Setting pressure to obtain a target volume per atom for Ti6NbN7 (R-3m)

The question was which pressure gave Ti6NbN7 (R-3m) a volume per atom of 9.655 Å³, within 0.010 Å³. It was answered with calculations using r2SCAN in the unnamed code. The workflow allowed runs at 0, 3, 6 and 9 GPa and at no other settings.

The first run, at 9 GPa, gave 9.389 Å³. At this point the result was too low. It is known that pressure lowers the volume per atom. The search therefore moved to 6 GPa, which gave 9.475 Å³. From the last two runs, a linear estimate placed the target near -0.3 GPa. The nearest available setting, 0 GPa, gave 9.659 Å³. This value was accepted as within the tolerance, which ended the search.